The search described below seeks the pressure at which CuRh2Se4 (spinel) has a volume per atom of 17.1 Å³, within 0.1 Å³, with every run done with r2SCAN in GPAW 26.7.0. Runs are available at 0, 5, 10, 15 and 20 GPa and at no other settings, which means the setting in question can only be one of these.

Starting at 0 GPa, the calculation gives 19.7 Å³. It is known that pressure lowers the volume per atom. With the current value too high, this pointed the search toward 5 GPa, and the run there gave 18.8 Å³. Drawing a straight line through the two most recent points puts the target at roughly 14.4 GPa, and the run at 15 GPa, the nearest available setting, yields 17.5 Å³. A linear estimate from the last two results places the target near 18.1 GPa. The closest setting available is 20 GPa, where the value is 17.1 Å³. This lies within the tolerance, so the search ends here after four runs.